# Finding the pressure that gives BaMoO4 (I4_1/a) a chosen minimum optical phonon frequency

Using PBEsol in VASP, we search for the pressure at which the minimum optical phonon frequency of BaMoO4 (I4_1/a) comes to 68.36 cm⁻¹, allowing a deviation of 0.90 cm⁻¹. The setting must come from the list 0, 3, 6 and 12 GPa, as these are the only values at which a run is possible.

A first calculation at 0 GPa returns 74.27 cm⁻¹. With the first run at the outermost setting and its value too high, all remaining settings lie on a single side. The calculation therefore continues with 3 GPa, which yields 72.14 cm⁻¹. A linear estimate from the last two runs places the target near 8.3 GPa. We run at 6 GPa, the closest available setting, and obtain 68.40 cm⁻¹. That meets the target: at 6 GPa the value is 68.40 cm⁻¹, after three runs.